Problem: find one of 14 films with (11-20) faces with an ionisation energy of 6.5 eV, allowing 0.1 eV. Calculations use WC in SIESTA 5.4.2, one candidate at a time. The geometries used here come from an earlier relaxation with r2SCAN. Earlier calculations give the following values of band gap for the candidates.

| candidate | crystal structure | film | band gap (eV) |
|---|---|---|---|
| Zn5Te4Se(11-20) | R3m | 8.5 Å | 2.0 |
| Al2GaSb3(11-20) | P3m1 | 8.7 Å | 0.8 |
| AlInO3(11-20) | R3c | 7.7 Å | 1.8 |
| Al3AsPN(11-20) | P3m1 | 7.3 Å | 1.3 |
| GaInO3(11-20) | R3c | 7.9 Å | 1.4 |
| GeSn4Te4Se(11-20) | R3m | 6.5 Å | 0.6 |
| Ge3Sn(11-20) | P3m1 | 8.3 Å, H-capped | 1.2 |
| Ga2In3As5(11-20) | R3m | 6.3 Å | 0.5 |
| GaAlN2(11-20) | P3m1 | 7.9 Å | 2.2 |
| YAlO3(11-20) | R-3c | 10.5 Å | 4.1 |
| TiSiC2(11-20) | P3m1 | 9.7 Å | 0.9 |
| SnPb2Te2Se(11-20) | P-3m1 | 8.9 Å | 0.8 |
| SrCuAs(11-20) | P6_3/mmc | 8.4 Å | 0.7 |
| BaS(11-20) | NiAs type | 6.6 Å | 1.4 |

Earlier results for films with (11-20) faces show that those with a larger band gap mostly have a higher ionisation energy. This guides the choice of the next candidate.

1. Start with GeSn4Te4Se(11-20). The result is 4.7 eV.
2. The result is below target, so a larger band gap is called for. GaAlN2(11-20) has 2.2 eV and comes out at 5.6 eV.
3. Linear estimate from the last two points: a band gap of about 3.8 eV. The closest remaining candidate is YAlO3(11-20), at 4.1 eV, which gives 6.5 eV.

The search therefore ends with this crystal.